Finding the strain along [0001] under uniaxial stress that gives Cd2SeS (P3m1) a target transverse strain

The aim is to find the strain along [0001] under uniaxial stress at which Cd2SeS (P3m1) has a transverse strain of 0.243 %, to within 0.050 %. Calculations use PBE in SIESTA 5.4.2. Runs are possible only at -1.5, -0.75, +0.75 and +1.5 %.

First run: −1.5 %, giving 0.526 %. The current result is too high. It is known that a crystal that is stretched in one direction usually shrinks across it. This points to +0.75 %, which gives −0.247 %.

A linear estimate from the last two runs puts the target near −0.68 %. We run at −0.75 %, the closest setting, and get 0.261 %. This lies within the tolerance. The search stops here, after three runs.